Locating a crystal with a given formation energy among crystals of 5 elements

Here the search runs over 13 crystals of 5 elements, seeking a formation energy of -0.8931 eV/atom within 0.0600 eV/atom. We compute one candidate at a time, with PBEsol in the unnamed plane-wave code.

For each candidate the mean atomic mass is known in advance, as shown in the following table.

| candidate | mean atomic mass (u) |
|---|---|
| ScGe2Sb3Te4Se4 (Cm) | 98.7 |
| Ba2Fe2H2Se2O (I4/mmm) | 62.5 |
| BaNa4SrCd2Sb4 (Pm) | 85.7 |
| GaCd2AgSe3S (Cm) | 83.9 |
| Al2GaInCu4O8 (C2/m) | 38.8 |
| Ti2Al2NiCu2Pt (P-4m2) | 66.3 |
| CaMg5GeSnO2 (Amm2) | 38.5 |
| MnAlCdAgO4 (I-4) | 45.8 |
| Sr2Fe2Se2OF2 (I4/mmm) | 55.4 |
| Sr2CaMgCu4Sb4 (C2/m) | 81.7 |
| SrHfTiPbO6 (Pmm2) | 61.7 |
| Sn3Pb3Te2SeS3 (Cm) | 117.3 |
| BaSrZn2S2O2 (Amm2) | 56.5 |

Earlier results for crystals of 5 elements show that those with a higher mean atomic mass mostly have a higher formation energy. This guides the choice of the next candidate.

The search begins with Sr2Fe2Se2OF2, which gives -2.0006 eV/atom. That is too low, so next we take a crystal with a higher mean atomic mass: BaNa4SrCd2Sb4, whose mean atomic mass is 85.7 u. It gives -0.6183 eV/atom. A linear estimate based on the last two results suggests a mean atomic mass of about 79.7 u. We therefore calculate Sr2CaMgCu4Sb4, whose mean atomic mass of 81.7 u is the nearest remaining, and find -0.5629 eV/atom. The result for Sr2CaMgCu4Sb4 moved away from the target, against the rule of thumb, so the mean atomic mass is evidently not all that counts. We continue the search. To bring the value down, we pick Ti2Al2NiCu2Pt, whose mean atomic mass of 66.3 u is lower. This yields -0.6056 eV/atom. Too high. The next candidate, BaSrZn2S2O2, has a lower mean atomic mass (56.5 u) and gives -1.8532 eV/atom. The linear estimate from the last two results places the target near a mean atomic mass of 64.0 u. The closest remaining candidate is Ba2Fe2H2Se2O, at 62.5 u, which yields -0.8806 eV/atom. The search is therefore over: this crystal meets the requirement.